Goal: a minimum direct gap of 1.584 eV for YSc2In2N5 (R3m), within 0.007 eV, set by strain along [0001] under uniaxial stress. All runs are PBEsol calculations in SIESTA. The calculations used structures previously relaxed with r2SCAN. Permitted settings for the runs are 0, +0.75, +1.5 and +2.25 %. Intermediate values are not available.

The first run, at 0 %, gives 1.629 eV. The first run already used a setting at the end of the range, and its value came out too high. That leaves only the settings on one side of it, so the next run uses +1.5 %. It gives 1.539 eV.

The last two runs, joined by a straight line, meet the target at roughly +0.75 %. The next run is at +0.75 %: 1.585 eV. That meets the target within the tolerance. The search stops here after three runs.

The table gives every run from the preceding steps, ordered as they were performed.

```
strain (%)  minimum direct gap (eV)
0                             1.629
1.5                           1.539
0.75                          1.585
```